At which biaxial strain in the (11-20) plane does the strain normal to the plane of MgZn4CdS6 (R3m) come to 0.5 %, within a tolerance of 0.1 %? This is established through calculations with LDA using VASP. For this purpose, computations are limited to the values -1, -0.5, +0.5 and +1 %.

An initial calculation at +1 % yields -0.9 %. It is known that a crystal that is stretched in a plane usually gets thinner across it. As the value at this stage is too low, the search proceeds to +0.5 %, which gives -0.5 %. Since the previous change was in the right direction but too small, the setting is advanced to -0.5 %, where the result is 0.5 %. The value falls within the accepted tolerance, which brings the search to an end after three runs.

For reference, the runs are tabulated below in the order of their execution.

| strain (%) | normal strain (%) |
|---|---|
| 1 | -0.9 |
| 0.5 | -0.5 |
| -0.5 | 0.5 |